Matching a target density within a set of crystals that contain germanium

Goal: a density of 6.004 g/cm³, within 0.200 g/cm³. Candidates: 14 crystals that contain germanium. Method: PBEsol in the unnamed plane-wave code, one candidate per run. For every candidate, we already know the mean atomic mass:

| candidate | mean atomic mass (u) |
|---|---|
| Ni6SiGe2 (P-6) | 58.39 |
| TiMoGe (I4/mmm) | 72.15 |
| GeSnO4 (P6_3mc) | 42.56 |
| ZrSiGeN4 (Cm) | 35.42 |
| Pd2Ru3Si3Ge2 (Cmmm) | 74.56 |
| Si5Ge2PbC4 (P3m1) | 45.08 |
| Ti4InGeC2 (P-6m2) | 50.37 |
| ZrGeSb (P4/nmm) | 95.20 |
| SiGe (Imm2) | 50.36 |
| Zr3Co3SiGe2 (P-6) | 69.31 |
| Ti2NbSi4Ge2 (C222) | 49.58 |
| Ag2HgGeSe4 (I-42m) | 100.61 |
| CaGeSnPb5O2 (Amm2) | 129.94 |
| HfGeO4 (I4_1/amd) | 52.52 |

In crystals that contain germanium, mean atomic mass and density mostly rise together: a higher mean atomic mass goes with a higher density. Earlier results show this, and we use it here.

First candidate: ZrGeSb. Result: 7.687 g/cm³. This is too high. So the next crystal should have a lower mean atomic mass. We take Zr3Co3SiGe2, with mean atomic mass 69.31 u. It gives 7.784 g/cm³. For Zr3Co3SiGe2, the value moved the wrong way. The mean atomic mass alone does not decide the result. We continue. Since the result is too high, we choose a crystal with a lower mean atomic mass. This is Si5Ge2PbC4, at 45.08 u. Its result is 4.988 g/cm³. A straight line through the last two results reaches the target at a mean atomic mass near 53.88 u. The closest candidate still left is HfGeO4 (52.52 u), which gives 7.520 g/cm³. A straight line through the last two results puts the target at a mean atomic mass of about 48.07 u. Of the remaining candidates, Ti2NbSi4Ge2 comes nearest (49.58 u). It gives 5.663 g/cm³. Below the target. Next candidate: Ti4InGeC2, with a higher mean atomic mass of 50.37 u. Result: 6.043 g/cm³. That matches the target. The search stops here.